## Finding the pressure at which BaGeO3 (cubic perovskite) reaches a target volume per atom

The question is at which pressure the volume per atom of BaGeO3 (cubic perovskite) reaches 11.77 Å³, within 0.02 Å³. We answer it with rigid-ion Morse calculations in LAMMPS 22 Jul 2025. Any run has to use one of 0, 2, 4 and 8 GPa. Settings in between are not available.

The first calculation is at 2 GPa, and it gives 11.89 Å³. The current value is too high, and pressure lowers the volume per atom. So the next run uses 8 GPa. The result is 11.55 Å³.

A linear estimate through the last two runs points to about 4.1 GPa. We run the nearest setting, 4 GPa, and obtain 11.77 Å³. This is close enough to 11.77 Å³, within the tolerance. The search ends after three runs.